# The lattice parameter b of In4Sb3P (Cm) as the share of In replaced by Ga is varied

This section finds the share of In replaced by Ga that gives In4Sb3P (Cm) a lattice parameter b of 4.41 Å, within 0.01 Å. All runs used PBEsol as implemented in VASP 6.6.1. Only 0, 25, 50, 75 and 100 % are available as settings for the runs.

The first run, at 100 %, gives 4.20 Å.

An extreme setting was tried first. It gave a value that was too low, which left settings on one side only. The second run, with 50 %, gave 4.33 Å.

A straight line through the last two runs reaches the target at about 19 %. The nearest available setting is 25 %, which gives 4.41 Å.

The target was 4.41 Å, and this result is within the tolerance. The search ended after three runs.

We list the runs in the table below. They appear in the order in which they were made.

| share replaced (%) | b (Å) |
|---|---|
| 100 | 4.20 |
| 50 | 4.33 |
| 25 | 4.41 |